## Finding a wanted effective electron mass among sheets that contain cadmium

Which of 9 sheets that contain cadmium reaches an effective electron mass of 0.42 mₑ, within 0.01 mₑ? r2SCAN+D3(BJ) calculations in VASP test one candidate at a time. The table lists the minimum direct gap of each candidate, as known from earlier calculations.

```
candidate,form,minimum direct gap (eV)
MgCd2Cl6,3 layers,4.6
CdCl2,5 layers,4.3
CdI2,2 layers,3.0
MgCdH4O4,2 layers,3.2
Cd2I3Cl,single layer,2.7
CdH2O2,single layer,2.9
Cd3Br4Cl2,single layer,4.2
CdMoTeO6,2 layers,3.6
ZnCdBr2Cl2,2 layers,4.1
```

Since a larger minimum direct gap has mostly meant a smaller effective electron mass for sheets that contain cadmium in earlier results, the next candidate is picked by its minimum direct gap. CdI2 comes first. Its effective electron mass is 0.46 mₑ. To come down, the next choice is MgCdH4O4, whose minimum direct gap of 3.2 eV is larger. It gives 0.47 mₑ. MgCdH4O4 breaks the rule of thumb and moves away from the target. Since minimum direct gap is not all that counts, the search goes on. To come down, the next choice is CdMoTeO6, whose minimum direct gap of 3.6 eV is larger. It gives 1.10 mₑ. The result for CdMoTeO6 moved away from the target, against the rule of thumb, so minimum direct gap is not all that counts. The search goes on. To come down, the next choice is MgCd2Cl6, whose minimum direct gap of 4.6 eV is larger. It gives 0.42 mₑ. The result meets the target of 0.42 mₑ, which ends the search with this crystal.